A Young's modulus of 324 GPa, within 20 GPa, is sought among 12 crystals of space group Pmm2, calculating the candidates one by one with LDA in VASP.

The table below lists the volume per atom of every candidate, taken from earlier calculations.

| candidate | volume per atom (Å³) |
|---|---|
| LiInTeO | 20.06 |
| HfMoSi2 | 15.51 |
| MgZn2CdO4 | 12.37 |
| AlGaIn2Sb2As2 | 27.77 |
| BaSrZrTiO6 | 13.11 |
| BaSrHfTiO6 | 12.90 |
| WMoN2 | 9.89 |
| TaNbN2 | 10.50 |
| Al4AsP3 | 20.71 |
| SrZr2PbO6 | 13.98 |
| YSc2InN4 | 12.05 |
| AlGaIn2Sb3As | 29.36 |

The choice is guided by earlier results for crystals of space group Pmm2, in which the Young's modulus is mostly lower where the volume per atom is larger. The first candidate is TaNbN2, with a Young's modulus of 610 GPa. Since the result lies above the target, the next candidate should have a larger volume per atom. The choice is Al4AsP3 (20.71 Å³), giving 116 GPa. A straight line through the last two results puts the target at a volume per atom of about 16.41 Å³. Of the crystals left, HfMoSi2 comes nearest, at 15.51 Å³, and gives 198 GPa. This result is too low, so a crystal with a smaller volume per atom is taken next: YSc2InN4, with a volume per atom of 12.05 Å³. It gives 322 GPa. With this value inside the tolerance, the search is complete after four runs.